Which of 16 crystals that contain aluminium has a volume per atom of 18.8 Å³, within 0.8 Å³? The volume per atom is calculated with revPBE in VASP, one candidate at a time. For each candidate, the mean atomic mass is already available:

\begin{tabular}{lrr}
\hline
candidate & structure & mean atomic mass (u) \\
\hline
Al2Cu & P4/mmm & 39 \\
Al2O3 & R-3 & 20 \\
AlHg & zinc blende & 114 \\
ScAl3 & Cu3Au type & 31 \\
AlN & zinc blende & 20 \\
TiAl & CsCl type & 37 \\
TiAl & WC type & 37 \\
AlN & wurtzite & 20 \\
AlP & zinc blende & 29 \\
Ti3AlC & Pm-3m & 37 \\
AlNi3 & Cu3Au type & 51 \\
Al2Au & antifluorite & 84 \\
AlCl & rock salt & 31 \\
TiAl3 & I4/mmm & 32 \\
AlRu & CsCl type & 64 \\
Al2O3 & R-3c & 20 \\
\hline
\end{tabular}

Earlier results for crystals that contain aluminium show that those with a higher mean atomic mass mostly have a larger volume per atom. This guides the choice among the candidates.

The calculation for TiAl3 comes first and yields 16.2 Å³.

The value is too low. With a higher mean atomic mass of 39 u, Al2Cu is next and gives 16.7 Å³.

A straight line through the two latest results gives about 68 u for the mean atomic mass. The nearest candidate left, AlRu at 64 u, gives 13.7 Å³.

This goes against the rule of thumb: the value for AlRu lies further from the target. Other factors besides the mean atomic mass play a part. To raise the result, a crystal with a higher mean atomic mass is taken: Al2Au (84 u). Its result is 18.8 Å³.

This crystal meets the target of 18.8 Å³ within the tolerance and is the one that was looked for.